### Which biaxial strain in the (11-20) plane gives Co5Pd (P-6m2) the wanted density

I want to know at which biaxial strain in the (11-20) plane the density of Co5Pd (P-6m2) reaches 9.466 g/cm³, within 0.030 g/cm³. I answer this with PET-OMat-S calculations in UPET 0.3.1. The available runs cover -2.4, -1.2, 0, +1.2 and +2.4 % and nothing in between.

My first calculation is at -2.4 %. It gives 9.739 g/cm³. With the value too high, I used what is known from physics: stretching a crystal usually lowers its density. That pointed me to 0 %, and the run gave 9.469 g/cm³. That is close enough, so no further runs were needed.